## Tuning the density of AlCo (CsCl type) by pressure

At what pressure would the density of AlCo (CsCl type) reach 6.881 g/cm³, within 0.020 g/cm³? Calculations with EAM in LAMMPS 22 Jul 2025 were used to find out. Only a fixed set of settings was available for the simulations: 0, 3, 6, 9 and 12 GPa.

The first run, at 0 GPa, gave 6.521 g/cm³. With the current value too low, the search drew on a basic fact: pressure raises the density. Following it, the next run was made at 3 GPa and gave 6.644 g/cm³. According to a linear estimate from the last two points, the target lay at about 8.8 GPa. The run at 9 GPa, the nearest setting, gave 6.868 g/cm³. This result fell within the tolerance, so no further runs were needed. In all, the search took three runs.